We look for the biaxial strain in the (0001) plane that brings the static permittivity of Mg2ZnO3 (P-3m1) to 12.4, with a tolerance of 0.1. The calculations use PBEsol as implemented in VASP 6.6.1. The choice is restricted to the settings -2.4, -1.6, -0.8 and 0 %, since runs are possible at these values only.

A first calculation at 0 % yields 13.9. With the first run already at an end of the range and its value too high, there was just one direction left to go. Moving that way to −0.8 % gave 13.3. The last step went the right way but not far enough, so we continue to −1.6 %. It gives 12.9. A straight line through the last two runs reaches the target at about −2.60 %. The nearest available setting is −2.4 %, which gives 12.4. That is within the tolerance, so the search stops here.